The question is at which biaxial strain in the (0001) plane the mean nearest-neighbour distance of WSe2 (P6_3/mmc) reaches 2.535 Å, within 0.001 Å, and PET-OMat-S+D3(BJ) calculations in UPET 0.3.1 are used to find it. Runs are only possible at 0, +1.2, +2.4 and +3.6 %, so the answer has to come from one of those settings.

The first run, at +1.2 %, gives 2.543 Å. Because stretching a crystal usually moves its atoms apart, a result that is too high points toward 0 %. Running that setting gives 2.535 Å. The result is within the tolerance, which ends the search after two runs.